### Adjusting the biaxial strain in the (001) plane to reach a required in-plane stress of AlInAsP (Pmm2)

At which biaxial strain in the (001) plane does the in-plane stress of AlInAsP (Pmm2) come to −1.509 GPa, within 0.300 GPa? This was determined from PBE calculations in GPAW. Runs can only be performed at the following settings: -3, -1.5, +1.5 and +3 %.

Starting at −3 %, the result is −3.173 GPa.

The value so far is too low. Since more stretching needs more tensile stress, the next run uses +1.5 %, which gives 1.377 GPa.

A straight line through the last two runs reaches the target at about −1.4 %. The nearest available setting is −1.5 %, which gives −1.513 GPa.

With this, the tolerance is satisfied and the search was stopped.